The target is a substitution energy of 4.71 eV, within 0.20 eV. There are 17 tin-doped crystals to choose from. Candidates are calculated one by one, using PET-OMat-S in UPET. We start from known values. Earlier calculations give the change in volume per atom of all candidates, listed here.

```
candidate    crystal structure                                                                defect  change in volume (%)
ScZnInO4                   R3m                                            Sn-doped, cell of 28 atoms                  0.50
AlGa3O6                     Cm                                            Sn-doped, cell of 30 atoms                  2.87
Al2Ga3As2P3                 Cm                                            Sn-doped, cell of 30 atoms                  1.77
Al5Cu2                     P-1                                            Sn-doped, cell of 35 atoms                  2.06
Si6Ge                       Cm                                            Sn-doped, cell of 28 atoms                  1.64
SiO2                    P6_322                                            Sn-doped, cell of 36 atoms                  3.42
GaInCdSe4                  I-4                                            Sn-doped, cell of 35 atoms                  1.26
AlGa3As2N2                P3m1                                            Sn-doped, cell of 32 atoms                  2.66
TiTaAl6                 P4/mmm                                            Sn-doped, cell of 32 atoms                  1.42
Na2LiGaAs2                Cmce                                            Sn-doped, cell of 24 atoms                  2.88
Ga2InN3                   P3m1                                            Sn-doped, cell of 36 atoms                 -0.25
K5CuSb2                   R-3m  Sn-doped, +1.2% biaxial strain in the (0001) plane, cell of 32 atoms                  0.45
In4SbAsP2                P-42m                                            Sn-doped, cell of 32 atoms                  0.21
PbTe                 rock salt                                            Sn-doped, cell of 32 atoms                 -0.36
In2O3                     R-3c                                            Sn-doped, cell of 30 atoms                  0.38
Zn2SiO4                  I-42d                                            Sn-doped, cell of 28 atoms                  4.36
AlGaSbAs                  Pmm2                                            Sn-doped, cell of 32 atoms                  1.60
```

For tin-doped crystals, earlier results link two properties. When the change in volume per atom is larger, the substitution energy is mostly higher. The search follows this trend.

Sn-doped Al5Cu2 is calculated first. The result is 1.16 eV. Too low. The next candidate needs a larger change in volume per atom. That is Sn-doped Zn2SiO4, at 4.36 %. Its result is 4.52 eV. The search ends here. This crystal is the one sought.